Which of 14 crystals of space group P6_3/mmc has a shear modulus of 11.8 GPa, within 0.9 GPa? The shear modulus is calculated with rVV10 in the unnamed plane-wave code, one candidate at a time. Known values of the mean nearest-neighbour distance, from earlier calculations, are listed for each candidate below.

| candidate | mean nearest-neighbour distance (Å) |
|---|---|
| BP | 1.86 |
| WS2 | 2.44 |
| VTe2 | 2.74 |
| B3AsN2 | 1.68 |
| TaSe2 | 2.63 |
| WSe2 | 2.57 |
| NbTe2 | 2.84 |
| WTe2 | 2.77 |
| MoSe2 | 2.57 |
| MoS2 | 2.44 |
| NbSe2 | 2.64 |
| NbS2 | 2.50 |
| MoTe2 | 2.77 |
| ZrTe2 | 2.96 |

The search relies on a trend seen in earlier results for crystals of space group P6_3/mmc. Those with a larger mean nearest-neighbour distance mostly have a lower shear modulus. For a start, WSe2 is taken. Its shear modulus is 33.9 GPa. That is too high, so the next candidate has a larger mean nearest-neighbour distance: NbTe2, with 2.84 Å. It gives 17.2 GPa. Joining the last two results by a straight line suggests a mean nearest-neighbour distance of about 2.93 Å. ZrTe2, at 2.96 Å, is the nearest remaining candidate and gives 11.7 GPa. That matches the target of 11.8 GPa, so this is the crystal sought. The search stops here.